## Biaxial strain in the (0001) plane and the minimum optical phonon frequency of TiS2 (CdI2 type)

The question addressed here is at which biaxial strain in the (0001) plane the minimum optical phonon frequency of TiS2 (CdI2 type) comes to 141.4 cm⁻¹ within 2.0 cm⁻¹. Calculations with PBE+D3(BJ) in VASP 6.6.1 provide the answer. Calculations are available only at the settings -1.2, 0, +1.2 and +2.4 %.

Starting at 0 %, the calculation returns 169.4 cm⁻¹. The value is above the target, but one result cannot show how the setting should change. A second run at +2.4 % gives 141.1 cm⁻¹. This satisfies the tolerance, which concludes the search. Between the calculated points, the exact target of 141.4 cm⁻¹ corresponds to roughly +2.37 %.